The task is to find the pressure at which AlGaIn2O6 (R3) has a change in volume per atom of -3.555 %, within 0.300 %. The runs use PBE in the unnamed code. The calculations can be done at 2.5, 5, 7.5 and 10 GPa and at no other setting.

The search begins at 2.5 GPa, with a result of -1.516 %. A value that is too high at an end setting leaves one direction open. The search takes that direction. 5 GPa gives -2.921 %. The last step went the right way but not far enough. The next run is at 10 GPa, further on. It gives -5.469 %. Between 5 GPa and 10 GPa the value crosses the target. The run at 7.5 GPa gives -4.235 %. No setting reaches -3.555 % within the tolerance. The two neighbouring settings 5 GPa and 7.5 GPa give results on either side of it. Of these, 5 GPa is closer, with -2.921 %. Drawing a straight line between the results gives roughly 6.2 GPa.